This search covers 10 crystals that contain sulfur. It looks for a band gap of 1.751 eV, within 0.030 eV. Each run is an r2SCANh calculation in VASP 6.6.1 for a single candidate. Before these calculations, all structures were relaxed with r2SCAN+D3(BJ).

The candidates and their known mean atomic masses are as follows.

| candidate | structure | mean atomic mass (u) |
|---|---|---|
| PtSn2Se2S4 | C2/m | 79.85 |
| HfSn2Se2S4 | C2/m | 78.01 |
| InS | R3m | 73.44 |
| As2S3 | Pnma | 49.20 |
| HfS2 | CdI2 type | 80.87 |
| P8Se11S | P1 | 57.43 |
| W3MoS8 | P-6m2 | 75.33 |
| InS | P-6m2 | 73.44 |
| ZrHf2Se3S3 | P3m1 | 86.81 |
| H3C4S2NO | P-1 | 13.20 |

For crystals that contain sulfur, earlier results link the mean atomic mass to the band gap. A higher mean atomic mass mostly means a smaller band gap. Candidates are chosen accordingly.

The search starts with HfSn2Se2S4. The calculated band gap is 1.180 eV. The value lies below the target. So the next candidate should have a lower mean atomic mass. P8Se11S is chosen, at 57.43 u. Its result is 2.565 eV. Too high. The next pick is InS (R3m), whose mean atomic mass is higher, at 73.44 u. It gives 1.753 eV. The condition is fulfilled by this crystal. No further candidates are examined.